Step by step: reaching a chosen band gap in Cs3AgO (P6_3/mmc) by changing the biaxial strain in the (10-10) plane

Here we search for the biaxial strain in the (10-10) plane that gives Cs3AgO (P6_3/mmc) a band gap of 1.416 eV, with a tolerance of 0.006 eV, by running PBEsol calculations in GPAW 26.7.0. Runs are available at -3, -2, -1 and 0 % and at no other settings.

A first calculation at 0 % yields 1.492 eV.

The value from the first run, made at the end of the range, is too high. The remaining settings all lie on one side, so -2 % comes next. It yields 1.416 eV. This lies within the tolerance, so we are done.